## Selection of films with (11-20) faces by ionisation energy

To find which of 13 films with (11-20) faces came to an ionisation energy of 4.82 eV, within 0.10 eV, candidates were calculated singly in VASP with HSE06. Before these calculations, all structures had been relaxed with PBEsol. The following table lists the band gap of every candidate, as obtained in earlier calculations.

```
candidate           crystal structure                    film  band gap (eV)
Mg2Zn2TeSe3(11-20)                  –  8 Å, Te at the surface           3.18
Si3Sn(11-20)                     P3m1         8.0 Å, H-capped           2.21
Al4AsP3(11-20)                    R3m                   5.9 Å           0.96
GeSn2Te2S(11-20)                 P3m1                   8.4 Å           1.00
YScIn2N4(11-20)                     –   7 Å, Y at the surface           2.15
PbS(11-20)                  NiAs type                  10.2 Å           0.22
Sc3C2F(11-20)                   P-3m1                   9.9 Å           1.27
MgCdSe2(11-20)                    R3m                   8.5 Å           2.95
Mg3P2(11-20)                    P-3m1                  12.4 Å           1.62
Al2BiAs(11-20)                   P3m1                   6.4 Å           0.76
NaSnN(11-20)                   P6_3mc                   6.6 Å           1.35
MgZnHgTe3(11-20)                 P3m1                   6.7 Å           2.29
NaBiS2(11-20)                    R-3m                   4.0 Å           3.09
```

Earlier results for films with (11-20) faces showed that those with a larger band gap mostly had a higher ionisation energy, and this guided the choice of candidates. MgZnHgTe3(11-20) was calculated first. Its ionisation energy was 5.70 eV. To bring the value down, NaSnN(11-20) was calculated next, its band gap being 1.35 eV and thus smaller. The result was 3.79 eV. Taking a linear estimate through the two latest results, the target corresponded to a band gap of about 1.86 eV. Mg3P2(11-20) came nearest with 1.62 eV and gave 4.68 eV. Since the value fell short of the target, the next candidate was YScIn2N4(11-20), with a larger band gap of 2.15 eV. Its result was 4.79 eV. As this crystal met the target of 4.82 eV, it was taken as the result of the search.